**Screening crystals that contain phosphorus by effective hole mass**

The aim is to find, among 15 crystals that contain phosphorus, a crystal whose effective hole mass is 0.43 mₑ within 0.04 mₑ. We use PBE+D3(BJ) in GPAW and calculate one candidate at a time.

For each candidate the minimum direct gap is already known from earlier calculations:

| candidate | structure | minimum direct gap (eV) |
|---|---|---|
| Al3AsP2 | P3m1 | 2.42 |
| SnPBr | P3m1 | 1.12 |
| Pd3P2S8 | P-3m1 | 1.54 |
| SiGeP2 | Cm | 0.36 |
| Zn2PI | P3m1 | 0.82 |
| Si3Ge3As2P4 | Cm | 0.52 |
| AsPBr4N2 | Cm | 2.18 |
| ZnPS3 | C2/m | 2.41 |
| B2PN | Cmm2 | 0.90 |
| Al4Sb2AsP | Cm | 0.50 |
| Sb2AsPS6 | Cm | 1.46 |
| ZrPCl | P3m1 | 1.90 |
| AlB5P6 | P-62m | 0.46 |
| Al2GaAs2P | I-4m2 | 1.41 |
| Ga3As2P | Cm | 0.78 |

Earlier results for crystals that contain phosphorus show that those with a larger minimum direct gap mostly have a larger effective hole mass. This guides the choice of candidates.

We start with ZrPCl, which gives 1.22 mₑ. We need a lower value, so we choose Ga3As2P with its smaller minimum direct gap of 0.78 eV. It gives 0.14 mₑ. A straight line through the last two points reaches the target at a minimum direct gap near 1.08 eV. The best match left is SnPBr, with a minimum direct gap of 1.12 eV, which gives 0.48 mₑ. A linear estimate from the last two results places the target near a minimum direct gap of 1.07 eV. The closest remaining candidate is B2PN, with 0.90 eV. It gives 0.46 mₑ. This crystal is the one we were looking for.